At which thickness of a film with (11-20) faces does the ionisation energy of Al2SbP (R3m) reach 5.18 eV, within 0.04 eV? You answer this with PBEsol calculations in GPAW 26.7.0. The crystal structures were relaxed with r2SCAN before these calculations. You can run the calculation only at 4.1, 8.3, 12.4 and 16.6 Å.

At 16.6 Å, the first calculation yields 4.78 eV. Since the first run sits at an end of the available range and falls short of the target, the search continues on the one side that is left. The next run uses 8.3 Å and gives 5.17 eV. The value is within the tolerance, and the search ends after two runs.